Target: a band gap of 3.123 eV, within 0.200 eV, among 13 crystals of three elements. Candidates are computed one by one using r2SCAN0 in VASP 6.6.1. These calculations use structures relaxed with r2SCAN. The known mean atomic mass of each candidate:

| candidate | structure | mean atomic mass (u) |
|---|---|---|
| BaAsH | R3m | 71.09 |
| AgGaS2 | I-42d | 60.43 |
| PtSnS4 | Imma | 73.67 |
| Pb5Te2Se3 | R-3m | 152.81 |
| LiNbS3 | R3c | 39.21 |
| La2TiO5 | Pnma | 50.71 |
| Al3InO6 | R-3 | 29.18 |
| VAlO4 | Cmcm | 23.65 |
| CsTlO | C2/m | 117.76 |
| PtSnSe4 | Imma | 104.95 |
| Sc2Hf2O7 | Fd-3m | 50.81 |
| La2Zr2O7 | Fd-3m | 52.02 |
| Mg3Al2N4 | C2/c | 20.32 |

Among crystals of three elements, a higher mean atomic mass has mostly gone with a smaller band gap in earlier results. The choice follows this. For Pb5Te2Se3, the first candidate, the result is 1.660 eV. Since the value is too low, we pick CsTlO with its lower mean atomic mass (117.76 u) and obtain 3.160 eV. That is within tolerance. This crystal is the one looked for, and the search ends.